In this exercise, we look for the biaxial strain in the (11-20) plane at which GaN (wurtzite) has a volume per atom of 11.400 Å³, to within 0.020 Å³. The calculations use PET-MAD-S 1.6+D3(BJ) in UPET. The settings you can choose from are 0, +0.8, +1.6 and +2.4 %, and nothing in between can be run.

Our first run is at 0 %. The result is 11.267 Å³.

At this point the result is too low, and stretching a crystal usually gives it more volume. The search therefore continues with +1.6 %, which yields 11.523 Å³.

The linear estimate from the last two runs is about +0.83 %. Of the available settings, +0.8 % is nearest. It gives 11.394 Å³.

This meets the target: at +0.8 % the result is 11.394 Å³, after three runs in total.